**Share of Sb replaced by As as a control on the volume per atom of GaIn4Sb5 (Imm2)**

Using PBEsol in GPAW, we look for the share of Sb replaced by As that brings the volume per atom of GaIn4Sb5 (Imm2) to 29.39 Å³, allowing a tolerance of 0.30 Å³. No settings other than 0, 40, 60, 80 and 100 % were considered in the runs.

The search opens with a run at 40 %, which gives 30.52 Å³. The value is too high, but with only one point the direction is unclear. A run at 0 % gives 33.07 Å³. The last two runs, joined by a straight line, point to roughly 58 %. At 60 %, the closest setting available, the value is 29.29 Å³. This meets the target of 29.39 Å³ within the tolerance, which concludes the search after three runs.

The table below lists every run described above, in the order in which it was carried out.

| share replaced (%) | volume per atom (Å³) |
|---|---|
| 40 | 30.52 |
| 0 | 33.07 |
| 60 | 29.29 |